**Selecting one of the crystals that contain tin by its band gap**

A crystal with a band gap of 2.2 eV, within 0.1 eV, is sought among 10 crystals that contain tin. One candidate at a time is calculated with PBE in SIESTA. The structures were not relaxed with the method used here but with PBEsol.

The mean atomic mass of each candidate is already known and is listed below.

```
candidate            structure  mean atomic mass (u)
CrSn2                   P6_222                    96
Zr2SnPbO6                  R3m                    60
BaSnO3        cubic perovskite                    61
SnSiO4                    Cmmm                    35
Mg4SiGeSn2N8                P1                    34
NiAg2Sn                 Pmn2_1                    98
Sr2ZrSnO6                Fm-3m                    48
HfSnO4                    Cmmm                    60
ScAgSn2O6                I-42m                    49
CoNi2Sn6                I4/mmm                    99
```

The choice of candidates is guided by earlier results for crystals that contain tin. In these, the band gap is mostly smaller when the mean atomic mass is higher.

1. The search starts with BaSnO3, which gives 0.6 eV.
2. Too low a result calls for a lower mean atomic mass. The candidate SnSiO4, at 35 u, gives 2.0 eV.
3. This result is too low, so the next candidate should have a lower mean atomic mass. It is Mg4SiGeSn2N8, with a mean atomic mass of 34 u, and gives 2.2 eV.

The crystal therefore meets the target. No further candidates were examined.